**Using pressure to adjust the heat capacity at 300 K of NaCl (rock salt)**

Calculations with PET-OMAD-S in UPET are used to answer one question: at which pressure does NaCl (rock salt) reach a heat capacity at 300 K of 23.80 J/(K·mol of atoms), within 0.07 J/(K·mol of atoms)? Not every setting can be computed. The runs are limited to 0, 2, 4 and 6 GPa.

We start at 0 GPa. The result is 25.17 J/(K·mol of atoms).

The first setting tried was the outermost one available. The value it produced was too high. Only one direction is left open. The next run uses 4 GPa and returns 24.17 J/(K·mol of atoms).

From the last two points, a straight line predicts the target at roughly 5.5 GPa. At 6 GPa, the nearest available setting, we get 23.77 J/(K·mol of atoms).

The result lies within the tolerance, so no further runs are needed.